Calculations with PBEsol in the unnamed plane-wave code serve to determine the strain along [110] under uniaxial stress at which ScRu (CsCl type) reaches a density of 7.699 g/cm³, within 0.007 g/cm³. The accessible settings are limited to -3, -1.5, 0, +1.5 and +3 %, and no intermediate values can be run.

The first run, at 0 %, gives 7.635 g/cm³. Because stretching a crystal usually lowers its density, a value that is too low indicates which side to search next. The choice is −1.5 %, giving 7.670 g/cm³. A straight line through the last two runs reaches the target at about −2.7 %. The nearest available setting is −3 %, which gives 7.702 g/cm³. That result lies within the tolerance, so the search stops here after three runs.